Which biaxial strain in the (100) plane gives the target density for Ga6AsP5 (Pmm2)

I wanted to find the biaxial strain in the (100) plane at which Ga6AsP5 (Pmm2) had a density of 4.305 g/cm³, to within 0.010 g/cm³, and ran PBEsol+D3(BJ) calculations in GPAW 26.7.0 to find it. I was limited to runs at -0.8, 0, +0.8 and +1.6 %, so no intermediate settings were tried.

The first run, at +1.6 %, gave 4.283 g/cm³. The result so far was too low, and stretching a crystal usually lowers its density. That pointed to +0.8 % as the next setting, which gave 4.332 g/cm³. Neither +0.8 % nor +1.6 % gave a result within the tolerance, although these two neighbouring settings straddled 4.305 g/cm³. Interpolating linearly between them gave about +1.24 %. Of the two, +1.6 % came closest with 4.283 g/cm³.